This entry looks for the thickness of a film with (110) faces at which SrB6 (Pm-3m) has a mean nearest-neighbour distance of 1.8529 Å, within 0.0010 Å. The runs use PET-MAD-S 1.6+D3(BJ) in UPET 0.3.1. The choice of setting is limited to 5.9, 8.9, 11.8 and 14.8 Å.

The first calculation is done at 11.8 Å. It gives 1.8611 Å.
This is too high. One run does not show which way to go, so a second run is made at 5.9 Å. It gives 1.8410 Å.
The results at 5.9 Å and 11.8 Å bracket the target. 8.9 Å lies between them and is tried next. The result is 1.8529 Å.
The result meets the target within the tolerance. No further runs are needed.